To settle which pressure yields a density of 3.93 g/cm³ for Al3GaB2N6 (P3m1), within 0.01 g/cm³, a series of PBEsol calculations was run in VASP. Because runs can only be performed at 0, 2.5, 5 and 10 GPa, the question comes down to choosing among these settings.

At 10 GPa, the opening run comes out at 4.05 g/cm³.

So far the result is too high. Physics offers a guide here: pressure raises the density. Following that hint, the next run uses 5 GPa and yields 3.97 g/cm³.

A linear estimate from the last two runs points to roughly 2.5 GPa, so the next run uses the nearest available setting, 2.5 GPa, and yields 3.93 g/cm³.

This is within the tolerance of the target value, so no further runs are needed.